Lattice parameter c of Cd2TeSe (P3m1) as a function of pressure

Calculations with r2SCAN in GPAW 26.7.0 were used to determine the pressure at which the lattice parameter c of Cd2TeSe (P3m1) reaches 7.2400 Å, within 0.0100 Å. No settings other than 0, 2, 4 and 8 GPa were considered in the calculations.

First, a run at 0 GPa is performed, giving 7.3255 Å. The next run used 2 GPa, which gave 7.2342 Å. This setting was chosen on the side indicated by physics, since pressure usually shortens the lattice parameters and the preceding value was too high. The target 7.2400 Å is thereby reached within the tolerance, and no further runs were made. Interpolation between the runs places the exact value of 7.2400 Å at about 1.87 GPa.